This search looks among 14 crystals that contain gallium for one whose transverse speed of sound equals 3.251 km/s, within 0.070 km/s. Candidates are calculated one after the other with PBEsol in VASP. The candidates are listed below together with their mean atomic mass, which does not need to be calculated.

| candidate | structure | mean atomic mass (u) |
|---|---|---|
| GaBAs2 | R3m | 58 |
| GaIn4P5 | Imm2 | 68 |
| GaTlTe2 | I4/mcm | 132 |
| TaGaO4 | I4_1/amd | 52 |
| Ga2BAs3 | P3m1 | 63 |
| YAlGaInO6 | R3 | 40 |
| AlGa4As5 | I-4 | 68 |
| GaCu6Sb | Pmm2 | 72 |
| Ga2CdSiAs4 | I-42m | 72 |
| GaPt3 | I4/mcm | 164 |
| GaIn3As2P2 | Amm2 | 78 |
| Ga3AlAs4 | R3m | 67 |
| NbGaFe2 | Heusler | 69 |
| ScGaIn2O6 | P-6m2 | 44 |

Previous results for crystals that contain gallium point to a common trend, in which candidates with a higher mean atomic mass mostly have a lower transverse speed of sound. This trend is used to pick the next candidate.

The first crystal to be calculated is GaIn3As2P2, and the result is 2.489 km/s. Since the value is too low, a candidate with a lower mean atomic mass is chosen next. This is ScGaIn2O6, whose mean atomic mass is 44 u, and its result is 3.332 km/s. From the last two points, a straight line predicts a mean atomic mass of roughly 47 u. The nearest remaining crystal is TaGaO4, with 52 u. It yields 3.276 km/s. The search is complete after three runs, because this crystal matches the target within the tolerance.